# Search over pressure for a target mean nearest-neighbour distance in AlGa2In3P6 (Pm)

For AlGa2In3P6 (Pm), the pressure was sought at which the mean nearest-neighbour distance equals 2.375 Å to within 0.003 Å, using VASP 6.6.1 with PBEsol. Of all conceivable settings, runs are possible only at 0, 1.5, 3 and 6 GPa.

The search was started at 0 GPa, where a value of 2.402 Å was obtained. Because pressure usually brings the atoms closer together, a result that is too high indicates on which side the next setting lies. 3 GPa was therefore run, giving 2.374 Å. This is within the tolerance of the target, and the search was ended after two runs.